**Strain along [010] under uniaxial stress needed for Cd3Br2Cl2F2 (Fmmm) to reach a target band gap**

At which strain along [010] under uniaxial stress does the band gap of Cd3Br2Cl2F2 (Fmmm) come to 2.100 eV, within 0.006 eV? PBEsol calculations in the unnamed code were used to find out. Runs were restricted to -1, 0, +1 and +2 %.

A first calculation at 0 % returned 2.136 eV.

The first value was above the target. A probe at +1 % was made next and yielded 2.097 eV.

At +1 %, the value of 2.097 eV was within tolerance, and the search ended after two runs.